For Si (C2/m), the aim is a lattice parameter b of 3.9777 Å, within 0.0090 Å, and the quantity to be varied is the share of Si replaced by Ge. The calculations were carried out at the PBEsol level in GPAW. Calculations are, however, available only at 0, 37.5, 62.5, 75 and 100 %, so the answer must be drawn from these settings alone.

A first calculation at 100 % produces 4.0343 Å.

62.5 % is taken next, because the first run, made at the outermost setting, returned a value that was too high and so left only one direction open. The value at 62.5 % is 3.9556 Å.

A linear estimate from the last two points places the target near 73 %, so the next run is at 75 %, the closest setting available. It gives 3.9794 Å.

With the target met to within the tolerance, nothing further is required.